Goal: among 11 crystals that contain caesium, find one whose minimum direct gap is 2.597 eV, allowing 0.100 eV either way. We run LAK in VASP 6.6.1 for one candidate at a time. These calculations start from structures that had already been relaxed with PBEsol.

For each candidate the mean atomic mass is already available:

```
candidate           structure  mean atomic mass (u)
CsPbF3       cubic perovskite                 79.42
Cs2Pt3Se2S2              Fmm2                119.24
CsPbBr3      cubic perovskite                115.96
CsPbI3       cubic perovskite                144.16
CsAuBr2Cl                  Cm                105.03
Cs3As2Cl9               P-3m1                 61.97
Cs6Cl4O                  R-3c                 86.84
CsPbCl3      cubic perovskite                 89.29
Cs2BrCl                  R-3m                 95.29
CsRbHfF6                 P3m1                 56.76
Cs2Se                P6_3/mmc                114.93
```

To choose among the candidates, we lean on earlier results for crystals that contain caesium. In those, a higher mean atomic mass mostly came with a smaller minimum direct gap.

The first candidate, CsPbI3, gives 1.791 eV. To bring the value up, we choose a crystal with a lower mean atomic mass, namely Cs2Pt3Se2S2 (119.24 u). The result is 1.877 eV. Too low, so the next candidate should have a lower mean atomic mass. We take Cs2Se (114.93 u) and get 2.697 eV. The result falls inside the tolerance, so this crystal is the one we were after.